The aim here is to find the pressure at which V3Si (Pm-3n) has a lattice parameter a of 4.6563 Å, within 0.0040 Å. The calculations use r2SCAN in the unnamed plane-wave code. Keep in mind that results exist only at 0, 3, 6, 9 and 12 GPa.

Starting at 0 GPa, we get 4.6776 Å. The value so far is too high. Since pressure usually shortens the lattice parameters, the next setting to try is 6 GPa, which gives 4.6345 Å. From the last two runs, a linear estimate gives roughly 3.0 GPa. The next run is at 3 GPa, the nearest available, and gives 4.6554 Å. That is within the tolerance, so the search stops here.

To keep track, the runs above are listed again in the table, in the same order in which they were made.

| pressure (GPa) | a (Å) |
|---|---|
| 0 | 4.6776 |
| 6 | 4.6345 |
| 3 | 4.6554 |